Among 13 films that contain arsenic, one is sought whose ionisation energy is 5.12 eV, within 0.03 eV. Each candidate is calculated in turn, using r2SCAN in GPAW 26.7.0.

The following table collects known values. It lists the mean nearest-neighbour distance of each candidate, as found in earlier calculations.

```
candidate          crystal structure    film  mean nearest-neighbour distance (Å)
AlGa2As3(010)                   Imm2  18.1 Å                               2.4456
Ga2BAs3(11-20)                  P3m1   3.9 Å                               2.1915
Ga3AlAs4(11-20)                 P3m1   6.0 Å                               2.4348
AlAs(110)                zinc blende  10.1 Å                               2.4394
InAs(110)                zinc blende   6.5 Å                               2.6297
AlGa2Sb2As(11-20)               P3m1   8.5 Å                               2.5433
GaAs(110)                zinc blende   4.0 Å                               2.3957
AlTlAsP(11-20)                  P3m1  12.3 Å                               2.4541
Ga2AsP(11-20)                    R3m   6.0 Å                               2.3759
CsAsF6(11-20)                    R-3   3.7 Å                               1.9123
GaB2As3(100)                    Imm2   3.6 Å                               2.0627
Al2GaAs3(11-20)                 P3m1   4.0 Å                               2.3887
Ga2InAs3(010)                   Imm2  18.7 Å                               2.4773
```

Among films that contain arsenic, the mean nearest-neighbour distance and the ionisation energy mostly move in opposite directions. So a larger mean nearest-neighbour distance points to a lower ionisation energy. This guides the next choice. The first calculation is for Ga3AlAs4(11-20). Its ionisation energy is 5.63 eV. The result is too high. The next candidate is AlGa2Sb2As(11-20), with a larger mean nearest-neighbour distance of 2.5433 Å. It gives 5.04 eV. A linear estimate from the last two results places the target near a mean nearest-neighbour distance of 2.5286 Å. The closest remaining candidate is Ga2InAs3(010) (2.4773 Å). It gives 5.14 eV. This meets the target of 5.12 eV: Ga2InAs3(010) gives 5.14 eV. The search needed three runs.